Worked solution: matching the minimum direct gap of Cd4SeS3 (Cm) by choice of biaxial strain in the (001) plane

Problem: at which biaxial strain in the (001) plane does the minimum direct gap of Cd4SeS3 (Cm) reach 0.763 eV, within 0.006 eV? I answer this with PBE+D3(BJ) calculations in GPAW. Before these calculations, I relaxed the crystal structures with PBE. I can only carry out calculations at -4.5, -3, -1.5 and 0 % and at no other setting.

The first run, at 0 %, gives 0.874 eV.

Starting from the extreme setting gave a value that is too high, so I move inward to -1.5 %. The result is 0.855 eV.

That moved toward the target but fell short. I continue to -3 % and get 0.819 eV.

From the last two points, a straight line gives roughly -5.3 %. The closest setting I can use is -4.5 %, and it gives 0.762 eV.

This is within the tolerance, so the search ends here after four runs.